We sought the strain along [0001] under uniaxial stress at which the band gap of MgZn3O4 (P3m1) reached 1.07 eV to within 0.01 eV, using WC calculations in ABINIT. Structural relaxation had been done separately, with PBEsol. The search was limited to the settings for which runs were possible, namely 0, +1.5, +3 and +4.5 %.

The search began at +3 %, with a result of 1.03 eV. Too low, with no direction known from one run: the next run was at 0 % and gave 1.10 eV.

Following a straight line through the previous two runs to about +1.3 %, we ran at the nearest setting, +1.5 %, and obtained 1.07 eV. This was within the tolerance, and the search ended after three runs.